Calculations with PET-OMAD-S in UPET were used to determine the strain along [100] under uniaxial stress at which the density of Hf4C3N (Cmmm) reaches 13.08 g/cm³, within 0.02 g/cm³. No settings other than -1.5, 0, +1.5 and +3 % were considered in the calculations.

A first run is made at +3 %. It gives 12.97 g/cm³. The next run used +1.5 %, which gave 13.08 g/cm³. This setting was chosen on the side indicated by physics, since stretching a crystal usually lowers its density and the preceding value was too low. The target 13.08 g/cm³ is thereby reached within the tolerance, and no further runs were made.